Which of 11 germanium-doped crystals has a substitution energy of 3.73 eV, within 0.09 eV? The substitution energy is calculated for one candidate at a time, with PET-OMat-S in UPET 0.3.1. For each candidate, earlier calculations provide the change in volume per atom. These values are given in the table.

| candidate | crystal structure | defect | change in volume (%) |
|---|---|---|---|
| BP | zinc blende | Ge-doped, cell of 54 atoms | 0.737 |
| Si3N4 | P31c | Ge-doped, cell of 28 atoms | 1.612 |
| AlAgTe2 | I-42d | Ge-doped, cell of 40 atoms | 0.836 |
| RuSbAs | Pmn2_1 | Ge-doped, −1% biaxial strain in the (010) plane, cell of 24 atoms | 0.227 |
| AlInS3 | R32 | Ge-doped, cell of 30 atoms | −0.720 |
| ZrCuSiAs | P4/nmm | Ge-doped, cell of 32 atoms | −0.059 |
| In2SbP | P3m1 | Ge-doped, +0.5% biaxial strain in the (0001) plane, cell of 36 atoms | −0.306 |
| RbMgBO3 | P6_3/mmc | Ge-doped, cell of 36 atoms | 6.426 |
| GaAlAs2 | P2/m | Ge-doped, cell of 32 atoms | 0.112 |
| NbPt2Si3 | Pmc2_1 | Ge-doped, cell of 24 atoms | 0.712 |
| Al2In2SbP3 | Pm | Ge-doped, cell of 32 atoms | 1.030 |

For germanium-doped crystals, earlier results link the change in volume per atom and the substitution energy. A larger change in volume per atom mostly means a higher substitution energy. The choice of candidates follows this rule. For Ge-doped Al2In2SbP3, the first candidate, the calculated substitution energy is 1.36 eV. Too low. A crystal with a larger change in volume per atom is next. Ge-doped RbMgBO3 has 6.426 % and gives 3.79 eV. The value fits the target within the tolerance. The search ends after two runs.